Si2GeSnO8 (Cmm2): finding the biaxial strain in the (001) plane that gives a chosen mean nearest-neighbour distance

We seek the biaxial strain in the (001) plane at which the mean nearest-neighbour distance of Si2GeSnO8 (Cmm2) comes to 1.8009 Å, within 0.0007 Å. Each run is a calculation with PBEsol in Quantum ESPRESSO 7.5. The settings open to calculation are -3, -2, -1 and 0 %.

We begin at 0 %. The result is 1.8153 Å. The value so far is too high. It is known that stretching a crystal usually moves its atoms apart. The next setting is therefore -1 %, on the side this points to. It gives 1.8123 Å. The direction was right, but the step was too short. At -2 %, further along, the value is 1.8079 Å. A straight line through the last two runs reaches the target at about -3.6 %. The nearest available setting is -3 %, and it gives 1.8006 Å. The result falls within the tolerance around the target. The search is complete after four runs.